Matching the band gap of AlN (wurtzite) to a goal through the pressure

The question here is at which pressure the band gap of AlN (wurtzite) reaches 4.141 eV, within 0.010 eV. We answer it with PBEsol calculations in Quantum ESPRESSO. The available settings are limited to 0, 1.5, 3, 4.5 and 6 GPa.

Starting at 3 GPa, the result is 4.195 eV. Since the value is too high and one run shows no direction, we add a run at 1.5 GPa. It comes out at 4.136 eV. This lies within the tolerance around the target of 4.141 eV, and the search stops after two runs. Between the runs, the value would pass exactly 4.141 eV at about 1.63 GPa, judging by interpolation.